My goal was to find, among 11 crystals of space group Immm, one whose formation energy comes to -0.8833 eV/atom within 0.1000 eV/atom. I ran r2SCAN calculations in VASP 6.6.1 for one candidate at a time. For each candidate, the mean nearest-neighbour distance is known from calculations done before:

```
candidate	mean nearest-neighbour distance (Å)
CrGe2SeS2	2.63
Ag3SF2	2.38
Hf3SiO8	1.91
Ta3NbSiC3	2.25
MgZn3F8	2.00
BaMg2O3	2.15
Ti3SiO8	1.85
Ta2Nb3P5	2.47
ZrSi3O8	1.81
Zr3SiO8	1.92
HfTa4C5	2.24
```

Among crystals of space group Immm, a larger mean nearest-neighbour distance has mostly gone with a higher formation energy in earlier results. I let that steer which candidate to try. The first crystal I calculated was Ta3NbSiC3, which gave -0.2449 eV/atom. Too high. Next I took BaMg2O3, whose mean nearest-neighbour distance is smaller (2.15 Å), and got -2.9152 eV/atom. A straight line through the last two results puts the target at a mean nearest-neighbour distance of about 2.23 Å. Of the crystals left, HfTa4C5 comes nearest (2.24 Å), and it gave -0.8316 eV/atom. That makes this the crystal I was after, matching -0.8833 eV/atom closely enough.